## Screening crystals that contain antimony by Debye temperature

To find which of 14 crystals that contain antimony comes within 9 K of a Debye temperature of 202 K, I ran PBEsol in the unnamed plane-wave code for one candidate at a time.

The mean nearest-neighbour distance for each candidate, from earlier calculations:

```
candidate	structure	mean nearest-neighbour distance (Å)
InAu2SnSb	P3m1	2.7996
Nb3Sb	Pm-3n	2.6956
In4CdSb4S	R3m	2.7277
Ga6SbAs2P3	Pm	2.3929
MgSb2O6	C2/m	1.9434
Al4Ga2Sb3P3	Pm	2.4544
Cu2AgSbSe4	I-42m	2.4325
AlIn2Sb3	Imm2	2.7164
Ga3In3Sb2As4	Cm	2.5397
Al2B4Sb2As3P	Cm	2.1650
AlB2Sb3	C222_1	2.3441
Al4GaSb5	R3m	2.6599
Sc3Sb2S	P-3m1	2.7553
Ga6SbP5	P3m1	2.3782
```

Among crystals that contain antimony, a larger mean nearest-neighbour distance has mostly gone with a lower Debye temperature in earlier results. That guided the choice here.

The first candidate is Al4GaSb5, with a Debye temperature of 276 K. Too high. I moved to a larger mean nearest-neighbour distance with InAu2SnSb (2.7996 Å), which gives 94 K. The linear estimate from the last two results is a mean nearest-neighbour distance of about 2.7167 Å. The closest remaining candidate is AlIn2Sb3, at 2.7164 Å, giving 218 K. The last two results give a linear estimate of about 2.7271 Å for the mean nearest-neighbour distance. Among the remaining candidates, In4CdSb4S is nearest at 2.7277 Å. It gives 196 K. This crystal is the one being sought, so the search ends after four runs.